Task: find the biaxial strain in the (11-20) plane that gave AlIn2P3 (P3m1) a minimum direct gap of 0.761 eV, to within 0.030 eV. The calculations were done with PBE in CP2K. The available settings were -1, 0, +1 and +2 %, and no calculations were made between or beyond them.

The search started with a run at +1 %, which gave 0.829 eV. As the first value was too high and its trend unknown, a second run was made at +2 %, which gave 0.664 eV. The settings +1 % and +2 % were neighbours, and the target of 0.761 eV lay between their results. Neither result fell within the tolerance, so the search ended without a match. The closer of the two was +1 %, with 0.829 eV. A straight line between the two results reached the target at about +1.4 %.